**Finding the strain along [11-20] under uniaxial stress that gives Sb2Te (P-3m1) a chosen transverse strain**

We vary the strain along [11-20] under uniaxial stress for Sb2Te (P-3m1). The goal is a transverse strain of -1.161 %, within 0.100 %. The calculations use r2SCAN+D3(BJ) in the unnamed code. The runs are limited to -3, -1.5, +1.5 and +3 %.

At -1.5 %, the first run gives 0.617 %. So far the result is too high. Since a crystal that is stretched in one direction usually shrinks across it, we move to +3 %. The result is -1.129 %. This value is close enough to the target. No further runs are needed.